Selecting from sheets that contain sulfur by minimum direct gap

The target is a minimum direct gap of 2.44 eV within 0.08 eV. Candidates are 13 sheets that contain sulfur, calculated successively with PBE+D3(BJ) in the unnamed plane-wave code.

Earlier calculations give the mean nearest-neighbour distance of each candidate:

```
candidate                 form  mean nearest-neighbour distance (Å)
SiS2              single layer                                 2.14
PtS2              single layer                                 2.39
WMoSe3S               3 layers                                 2.47
MgAu2SiS4             2 layers                                 2.23
W3Se2S4           single layer                                 2.44
WS2         parallel, S over W                                 2.41
NbIr2BiS8         single layer                                 2.42
W2Se3S                2 layers                                 2.47
Bi2Sb2Te5S        single layer                                 2.93
W2MoS6            single layer                                 2.41
In3TeSeS              2 layers                                 2.64
Pt3Se4S2              2 layers                                 2.45
ZrHf2Te2S4        single layer                                 2.62
```

Earlier results for sheets that contain sulfur show that a larger mean nearest-neighbour distance mostly goes with a smaller minimum direct gap, which guides the choice. We start with WMoSe3S, whose minimum direct gap comes out as 0.93 eV. This is too low, so a crystal with a smaller mean nearest-neighbour distance follows: SiS2 (2.14 Å), giving 3.46 eV. The linear estimate is a mean nearest-neighbour distance of about 2.27 Å. MgAu2SiS4, whose mean nearest-neighbour distance is 2.23 Å, comes nearest and gives 1.82 eV. The search ends without a match. The results so far and the guiding rule place the wanted mean nearest-neighbour distance between 2.14 Å and 2.23 Å, but no untried candidate falls in this interval. The closest result is that of MgAu2SiS4, at 1.82 eV.